**Screening crystals that contain gallium for a target band gap**

Which of 9 crystals that contain gallium has a band gap of 4.4 eV, within 0.1 eV? The band gap is calculated with PBEsol+D3 in GPAW, one candidate at a time. Prior to these calculations, PBE was used to relax the structures. Listed below: the known mean atomic mass of all candidates.

```
candidate  structure  mean atomic mass (u)
Lu2AlGaO6         Cm                    54
AlGaInSb3         Cm                    96
GaAsO4        P3_121                    35
GaPO4         P3_121                    27
AlGaSbAs          Pm                    73
GaInSb2         P3m1                   107
GaSbO4        P3_121                    43
GaInSbAs        Pmm2                    95
GaBiO4        P3_121                    57
```

Among crystals that contain gallium, earlier results show that a higher mean atomic mass mostly goes with a smaller band gap, and the choice follows this. For GaInSbAs, the first candidate, the band gap is 0.0 eV. With the value too low, GaAsO4 is tried next for its lower mean atomic mass of 35 u. Result: 3.0 eV. Below target, so the search moves to a lower mean atomic mass: GaPO4 at 27 u gives 4.4 eV. After three runs, GaPO4 gives 4.4 eV, which meets the target of 4.4 eV.